# A target band gap among crystals of three elements

Among 13 crystals of three elements, we look for a band gap of 7.4 eV, within 0.1 eV. Calculations with PBEsol+D3 in PySCF handle one candidate at a time. These calculations start from structures relaxed with r2SCAN. The following table lists the known mean atomic mass of each candidate:

```
candidate	structure	mean atomic mass (u)
Hg3Se2S	P3m1	131.96
Ca2AuP	Heusler	77.03
GaCuTe2	I-42d	97.12
Cd3Se2S	P3m1	87.87
Mg3ZnSe4	P-43m	56.77
Li4ClF3	Pm-3m	15.03
CaLiN	Pnma	20.34
AgPO3	R3m	37.37
Sr2AuP	Heusler	100.80
KGeI3	cubic perovskite	98.49
Cs3AuS	P6_3/mmc	125.55
Mg3ZnS4	P-43m	33.32
Cs2TeCl6	Fm-3m	67.35
```

Among crystals of three elements, a higher mean atomic mass usually goes with a smaller band gap. The search uses this as a guide. We start with Sr2AuP. The calculation gives 0.4 eV. The result falls short. We turn to a crystal with a lower mean atomic mass: Li4ClF3, at 15.03 u. Its result is 7.4 eV. This crystal is the one the search was looking for.